# Matching the density of InSe (P6_3/mmc) to a target value through the biaxial strain in the (0001) plane

The biaxial strain in the (0001) plane at which the density of InSe (P6_3/mmc) reaches 5.301 g/cm³, within 0.009 g/cm³, is sought by calculations with MACE-MPA-0+D3(BJ) in MACE. No settings other than -0.8, 0, +0.8 and +1.6 % were considered in the runs.

The search is started at +0.8 %, which gives 5.239 g/cm³. The result is too low, and stretching a crystal usually lowers its density. The next setting is therefore −0.8 %, for which 5.364 g/cm³ is obtained. A linear estimate from the last two runs places the target at about +0.01 %, so the nearest available setting, 0 %, is used. It gives 5.301 g/cm³. This result lies within the tolerance, so no further runs are made.